Candidates: 8 films with (110) faces. Target ionisation energy: 9.0 eV, within 0.2 eV. Method: HSE06@PBE in GPAW, one candidate at a time. All crystal structures come from an earlier relaxation with r2SCAN.

Known values of the band gap, from earlier calculations, are as follows:

\begin{tabular}{lrrr}
\hline
candidate & crystal structure & film & band gap (eV) \\
\hline
C(110) & diamond & 6.3 Å, H-capped & 3.0 \\
ZrSiO4(110) & I4\_1/amd & 7.0 Å & 6.2 \\
CsTlICl(110) & P4mm & 6.8 Å & 4.1 \\
Na2Se(110) & antifluorite & 4.8 Å & 2.9 \\
AlPO4(110) & C222\_1 & 5.1 Å & 7.7 \\
Li4HN(110) & I4\_1/a & 3.4 Å & 2.3 \\
Cs2PtBr6(110) & Fm-3m & 7.5 Å & 2.7 \\
NaNO2(110) & Imm2 & 9.1 Å & 4.5 \\
\hline
\end{tabular}

Among films with (110) faces, a larger band gap mostly goes with a higher ionisation energy. Earlier results show this. The choice of candidate follows it. First up: Cs2PtBr6(110), with a calculated ionisation energy of 7.2 eV. The result falls short of the target. So the search moves to a larger band gap, picking CsTlICl(110) (4.1 eV). The result is 5.5 eV. The rule of thumb fails for CsTlICl(110). The result moved away from the target. The band gap is only a partial guide. Result too low. Moved to a larger band gap with AlPO4(110) (7.7 eV): 9.8 eV. The value lies above the target. A candidate with a smaller band gap is needed. ZrSiO4(110), at 6.2 eV, gives 9.0 eV. This is the crystal sought. The search ends after four runs.